The goal: among 11 indium-doped crystals, find a change in volume per atom of 2.545 %. Within 0.100 % is fine. The change in volume per atom comes from r2SCAN, run in VASP, candidate by candidate.

Here is what earlier calculations give for the distance to the site's neighbours of each candidate.

| candidate | crystal structure | defect | mean distance to neighbours (Å) |
|---|---|---|---|
| Cd6TeSeS4 | P3m1 | In-doped, cell of 36 atoms | 2.5652 |
| Mg3ZnGe2O8 | R-3m | In-doped, cell of 28 atoms | 2.0281 |
| HfWO4 | Cmmm | In-doped, cell of 24 atoms | 2.1767 |
| ZrHfO4 | Pban | In-doped, cell of 24 atoms | 2.1125 |
| ZnSiO3 | R-3 | In-doped, cell of 40 atoms | 2.1054 |
| SnPb3S4 | Cmmm | In-doped, cell of 32 atoms | 2.9485 |
| Li2CdGeSe4 | I-42m | In-doped, cell of 40 atoms | 2.6465 |
| CdSe | rock salt | In-doped, cell of 54 atoms | 2.7968 |
| NiSi2 | fluorite | In-doped, cell of 24 atoms | 2.4621 |
| Si5SnC6 | Cm | In-doped, cell of 36 atoms | 2.1811 |
| Al3Pt2 | P-3m1 | In-doped, cell of 45 atoms | 2.6842 |

Here is a useful trend. Among indium-doped crystals, when the distance to the site's neighbours is larger, the change in volume per atom is mostly smaller. Earlier results show this. We follow it.

The first run is In-doped SnPb3S4, and it gives -0.894 %.

Below target. Next is In-doped Si5SnC6, whose distance to the site's neighbours is smaller, at 2.1811 Å. We get 2.551 %.

This crystal fits. The search ends here.